**Identifying a crystal with a given mean nearest-neighbour distance among crystals of two elements**

Using SCAN+rVV10 in VASP, we calculated the mean nearest-neighbour distance for one candidate at a time in order to find which of 14 crystals of two elements reaches 1.6093 Å within 0.0400 Å. The candidates and their known mean atomic masses are listed in the table below.

```
candidate             mean atomic mass (u)
PbF3 (Fm-3m)                         66.05
Ta2O5 (Cmmm)                         63.13
WO2 (rutile)                         71.95
GeS (P3m1)                           52.34
HfO2 (Pca2_1)                        70.16
TaSi2 (P6_422)                       79.04
Al2Pt (antifluorite)                 83.01
Ag3Sn (Pmmn)                        110.58
SiO2 (I-42d)                         20.03
GeSe (CsCl type)                     75.80
CdS (P3_221)                         72.23
Ti5Ru3 (P4/mmm)                      67.82
PtSe2 (CdI2 type)                   117.67
PbO (Pbcm)                          111.60
```

Earlier data for crystals of two elements suggest that the mean atomic mass and the mean nearest-neighbour distance vary together: where the mean atomic mass is higher, the mean nearest-neighbour distance is mostly larger as well. The choice of candidates followed this pattern.

The first candidate, WO2, gave a mean nearest-neighbour distance of 1.9613 Å.

With the result above the target, the search moved to GeS, whose mean atomic mass is lower at 52.34 u, and obtained 2.4147 Å.

The result for GeS moved away from the target, contrary to the rule of thumb, which indicates that the mean atomic mass is not the only factor. The search was nevertheless continued. To lower the value, a candidate with a lower mean atomic mass was selected. SiO2, with 20.03 u, gave 1.6100 Å.

As the value lies within the tolerance, this is the crystal sought, found after three runs.